The goal is a volume per atom of 12.420 Å³ for CoSi2 (fluorite), within 0.009 Å³. We change the strain along [111] under uniaxial stress and calculate the volume per atom with PET-MAD-S 1.6, using UPET. The available settings are -3, -2, -1 and 0 %. No other values can be used.

The search starts at 0 %, with a result of 12.473 Å³.

With -2 % we get 12.358 Å³. We chose this setting because the last value was too high and stretching a crystal usually gives it more volume.

A linear estimate from the last two runs gives about -0.9 %. The nearest setting available is -1 %. There we get 12.416 Å³.

The result is within the tolerance. The search is done.